Identifying crystals that contain germanium with a target effective electron mass

Among 13 crystals that contain germanium, we seek one with an effective electron mass of 0.235 mₑ to within 0.010 mₑ, calculating the effective electron mass with LDA in FLEUR MaX-R8.1 for one candidate at a time. The geometries used here were obtained from earlier relaxations with rev-vdW-DF2.

For each candidate, the minimum direct gap is already available from earlier calculations and is reported below.

```
candidate          minimum direct gap (eV)
GeBiSbTe4 (R3m)                       0.33
Ge2BiSbTe5 (P3m1)                     0.38
Ge2Sb2S5 (P-3m1)                      0.31
GeSnSeS (Pmc2_1)                      0.78
GePbO2 (P4mm)                         1.82
CdGe2Br6 (P-3m1)                      2.10
Ge2SeS (Pmn2_1)                       1.01
MgGeO2 (P4mm)                         2.09
Ge3SnSe2S2 (Pm)                       0.95
Sc2Ge2Se5 (P-3m1)                     0.71
CdGe2Cl6 (P-3m1)                      2.58
Ge4Se3S (Pm)                          0.91
GeBi3SbTe7 (P3m1)                     0.31
```

Earlier results for crystals that contain germanium indicate that those with a larger minimum direct gap mostly also have a larger effective electron mass, and this trend guides the choice of candidates.

We begin with GeBiSbTe4, for which the effective electron mass is 0.112 mₑ. The result is below the target, so Ge3SnSe2S2, with a larger minimum direct gap of 0.95 eV, is calculated next and gives 0.226 mₑ. The target is reproduced within the tolerance, and this crystal is accordingly selected.